Search over pressure for a target lattice parameter a of ZnS (zinc blende)

For ZnS (zinc blende), the pressure is sought at which the lattice parameter a equals 5.221 Å to within 0.004 Å. The runs were made in UPET 0.3.1 with PET-OMAD-S+D3(BJ). Only the settings 0, 1.5, 3 and 4.5 GPa are available for the runs.

A first run was made at 3 GPa, giving 5.247 Å. It is known that pressure usually shortens the lattice parameters. As the current value is too high, 4.5 GPa is chosen for the next run, and a value of 5.220 Å is obtained. The tolerance is met, so the search is ended here. Interpolation between the runs places the exact value of 5.221 Å at about 4.44 GPa.